Here we search for the thickness of a film with (100) faces that gives SiO2 (rutile) an ionisation energy of 9.019 eV, with a tolerance of 0.010 eV, by running LDA calculations in Quantum ESPRESSO. The geometry of each crystal comes from an earlier relaxation with PBEsol, a separate method. Runs are available at 6.3, 10.5, 14.7 and 18.9 Å and at no other settings.

We start at 14.7 Å and get 8.825 eV.

The value is below the target, but a single run does not show the direction. A second run at 10.5 Å gives 8.892 eV.

The last step went the right way but not far enough, so we go further, to 6.3 Å. This gives 9.020 eV.

That result is close enough to 9.019 eV, and we can stop.